I want to find, among 14 crystals that contain lead, one with a formation energy of −0.4959 eV/atom within 0.0900 eV/atom. Each candidate is calculated separately with SevenNet-l3i5 in SevenNet. For each candidate I already know the mean nearest-neighbour distance from earlier calculations:

```
candidate    structure  mean nearest-neighbour distance (Å)
Ba3ZrSnPbO9       Amm2                               2.2754
SnPbBi2O6         Pmm2                               2.1624
NbSnPb2O6       P4/mmm                               2.2242
SrCrPbBiSe6      F-43m                               2.7382
Cu5AgPb2          Amm2                               2.6421
GaPd5Pb            R3m                               2.6337
SnPbBi2O6       P4/mmm                               2.2377
RhPb            P6/mmm                               2.8202
YNbPb2O6        P4/mmm                               2.2193
K2Pb3Bi           R-3m                               3.5530
SrIr2PbO6       Pmn2_1                               2.1307
Al3GaPb2O8          P1                               1.8570
CdPbSeS            R3m                               2.8585
SrZr2PbO6       P4/mmm                               2.2714
```

I choose using a trend from earlier results for crystals that contain lead: where the mean nearest-neighbour distance is larger, the formation energy is mostly higher as well.

I start with SrIr2PbO6, whose formation energy comes out as −1.1643 eV/atom. The value is too low, so the next candidate is SrZr2PbO6, with a larger mean nearest-neighbour distance of 2.2714 Å. It yields −2.7818 eV/atom. This is against the rule of thumb: SrZr2PbO6 lies further from the target. Other factors besides the mean nearest-neighbour distance matter, so I keep searching. To bring the value up I need a larger mean nearest-neighbour distance, so I calculate CdPbSeS (2.8585 Å) and find −0.5196 eV/atom. With this I have found the crystal for the target of −0.4959 eV/atom after three runs.